## Nb3CrN4 (Imm2): the pressure required for a given lattice parameter b

It was to be found at which pressure the lattice parameter b of Nb3CrN4 (Imm2) comes to 11.131 Å, within 0.006 Å. For this, calculations were run with PET-MAD-S 1.6 in UPET 0.3.1. The answer has to be looked for among 0, 3, 6 and 12 GPa, since runs are possible at these settings only.

The search was started at 0 GPa, where 11.258 Å was obtained. So far the value is too high. The next setting, 6 GPa, was picked on the side indicated by the fact that pressure usually shortens the lattice parameters, and it gave 11.192 Å.

A straight line through the last two runs reaches the target at about 11.5 GPa. The nearest available setting, 12 GPa, was run next and gave 11.130 Å. The target of 11.131 Å is met within the tolerance, so no further runs were needed.